# A wanted shear modulus among crystals of space group Pm

Task: among 10 crystals of space group Pm, find one with a shear modulus of 58.0 GPa, within 2.0 GPa. I compute one candidate at a time, using PET-OMAD-S in UPET. Earlier calculations give the formation energy of each candidate:

| candidate | formation energy (eV/atom) |
|---|---|
| Hf3NbAlSi3 | -0.737 |
| AlGaIn6N8 | -0.208 |
| Ti3WSi4 | -0.684 |
| Cd3Pd3Bi2 | -0.219 |
| Sc2ZnSnN4 | -0.898 |
| Zr7HfC2N6 | -1.745 |
| ZnGa2SnN4 | -0.301 |
| PdPt3Si2Ge2 | -0.597 |
| Ga5InAs4N2 | -0.151 |
| AlIn7N8 | -0.168 |

Among crystals of space group Pm, a higher formation energy has mostly gone with a lower shear modulus in earlier results. This guides my choice. I begin with ZnGa2SnN4 and get a shear modulus of 79.5 GPa. Too high. Moving to a higher formation energy, the next choice is Ga5InAs4N2 (-0.151 eV/atom), which yields 43.4 GPa. A straight line through the last two results puts the target at a formation energy of about -0.212 eV/atom. Of those left, AlGaIn6N8 comes nearest, at -0.208 eV/atom. It gives 56.2 GPa. That is the crystal sought. I needed three runs to find it.